### Reaching a set minimum direct gap in Mo2Se3S (P3m1) by varying the biaxial strain in the (0001) plane

I looked for the biaxial strain in the (0001) plane at which the minimum direct gap of Mo2Se3S (P3m1) hits 1.218 eV (tolerance 0.010 eV), using LDA in GPAW 26.7.0. The structures were relaxed with r2SCAN+D3(BJ) beforehand. Runs are only available at -1, 0, +1 and +2 %.

Starting at 0 %: 1.114 eV. Too low. With one point the direction is unclear, so a second run at +1 % gives 1.018 eV. A linear estimate from the last two runs points to about −1.1 %, so I ran the nearest setting, −1 %: 1.222 eV. That meets the target of 1.218 eV within the tolerance, so no further runs are needed.